We have 13 crystals that contain yttrium. We want one with a volume per atom of 9.7 Å³, give or take 0.5 Å³. Each candidate is calculated in turn, using MACE-MPA-0 in MACE 0.3.16.

The table below lists the mean atomic mass of each candidate. These values are already known.

```
candidate  structure  mean atomic mass (u)
YNbO4         Pmc2_1                  41.0
YZrFe2Co2       Imm2                  68.3
YRh2Ge2       I4/mmm                  88.0
YTaPb2O6        Pmm2                  78.0
Y3GaN4         Pm-3m                  49.1
Y3Zn2Au       P4/mmm                  99.1
Na2YAgBr6      Fm-3m                  72.2
Y4CdAgHg2       R-3m                 122.1
YSc2InN4      I4/mmm                  43.7
K2Y2SO3           Pm                  42.0
YAgPt2O4      I4/mmm                  81.4
Y2GaAsN4          Pm                  47.3
YB6            Pm-3m                  22.0
```

For crystals that contain yttrium, past results show a trend. When the mean atomic mass is higher, the volume per atom is mostly larger as well. We let this guide the search.

First up: Y3GaN4. We get a volume per atom of 13.9 Å³. Since the value exceeds the target, the next candidate should have a lower mean atomic mass. This is K2Y2SO3, at 42.0 u, which yields 19.3 Å³. The value for K2Y2SO3 went the wrong way. A rule of thumb is only a tendency. Clearly the mean atomic mass is not the whole story. We keep searching. Since the value exceeds the target, the next candidate should have a lower mean atomic mass. This is YB6, at 22.0 u, which yields 9.9 Å³. We have found the crystal we were looking for. The search is over.